Using PBE in SIESTA, I searched for the biaxial strain in the (001) plane at which TaVN2 (Amm2) has a density of 10.735 g/cm³, within 0.020 g/cm³. The available runs are at -0.8, 0, +0.8 and +1.6 %, and computing at any other setting was not possible.

Starting at −0.8 %, the result is 10.982 g/cm³. Given that stretching a crystal usually lowers its density and that the result is too high, +0.8 % is next. That run returned 10.732 g/cm³.

Close enough: the result is within tolerance, and two runs were needed in total. Between the runs, an interpolation puts exactly 10.735 g/cm³ at roughly +0.781 %.